Among 11 crystals that contain carbon, we want one with a minimum direct gap of 4.38 eV, accepting a deviation of up to 0.20 eV. The candidates are run one by one with r2SCAN-L in VASP. Below are the values of mean nearest-neighbour distance for all candidates, as obtained in earlier calculations.

| candidate | structure | mean nearest-neighbour distance (Å) |
|---|---|---|
| HfTi2SiC4 | P3m1 | 1.988 |
| CsAlC2O6 | R-3 | 1.526 |
| RbAlC2O6 | R-3 | 1.508 |
| LiAlC2O6 | R-3 | 1.441 |
| CO2 | P4_12_12 | 1.378 |
| SiC | wurtzite | 1.883 |
| Se2C | C222_1 | 2.004 |
| Ga4C3 | R-3m | 2.014 |
| Zr2HfSiC4 | P3m1 | 2.061 |
| Al4C3 | R-3m | 1.960 |
| KAlC2O6 | R-3 | 1.494 |

Within crystals that contain carbon, earlier results link a larger mean nearest-neighbour distance to a smaller minimum direct gap in most cases. This relation shapes the choice of candidates.

A first run for Zr2HfSiC4 yields 1.41 eV. The result is below the target, which points to a crystal with a smaller mean nearest-neighbour distance. Next is CsAlC2O6 (1.526 Å), giving 5.08 eV. The target lies lower, so we went to a crystal with a larger mean nearest-neighbour distance: SiC, at 1.883 Å, which gives 4.29 eV. This is within the tolerance, so this crystal is the one sought.